The task is to pick, from 11 crystals of space group P4/mmm that contain sulfur, the one whose density is 6.2 g/cm³ within 0.2 g/cm³. We work through the candidates one by one, using PET-OMAD-S in UPET 0.3.1. We already have the mean atomic mass for all the candidates, as listed here.

| candidate | mean atomic mass (u) |
|---|---|
| Ca2SeS | 47.80 |
| ScPbS2 | 79.07 |
| WSO6 | 38.99 |
| CdHgS2 | 94.28 |
| Hf2W2PbS6 | 102.20 |
| Mg2SeS | 39.91 |
| Cd2TeS | 96.12 |
| La2TeS | 109.37 |
| YScS2 | 49.50 |
| Mg2TeS | 52.07 |
| Sr2SO | 55.82 |

For crystals of space group P4/mmm that contain sulfur, earlier results suggest that a higher mean atomic mass usually goes with a higher density. This helps us decide which candidate to try. To begin, we take Mg2TeS, which gives 4.0 g/cm³. To bring the value up toward the target, we try ScPbS2, with a higher mean atomic mass of 79.07 u. The result is 6.1 g/cm³. This is within the tolerance of the target, so this crystal is the one we were looking for.